Finding the pressure that gives TiMoCN (R3m) the density we want

We run VASP with r2SCAN on TiMoCN (R3m) and change the pressure until the density lands on 7.16 g/cm³, within 0.01 g/cm³. Here the calculations cover 0, 3, 6 and 9 GPa and no other settings.

The first run, at 0 GPa, gives 7.03 g/cm³. Right now we are too low. Here the physics helps: pressure raises the density. That points us to 3 GPa, which gives 7.09 g/cm³. The linear estimate from the last two runs puts the target at about 6.5 GPa. So we go to 6 GPa, the nearest setting we have, which gives 7.16 g/cm³. That falls inside the tolerance around the target, and we are done after three runs.